## Finding the biaxial strain in the (001) plane that gives MnAlRu2 (Heusler) a target volume per atom

You vary the biaxial strain in the (001) plane for MnAlRu2 (Heusler) until its volume per atom comes to 12.57 Å³ within 0.02 Å³. The calculations run in Quantum ESPRESSO with PBEsol. For this task, you pick your runs from -3, -2, -1 and 0 % and from nothing else.

A first calculation at 0 % gives 12.85 Å³.

So far the result is too high. We know that stretching a crystal usually gives it more volume. This tells us which side to search, and the next run uses −2 %, which gives 12.57 Å³. The value is within the tolerance, and the search ends after two runs.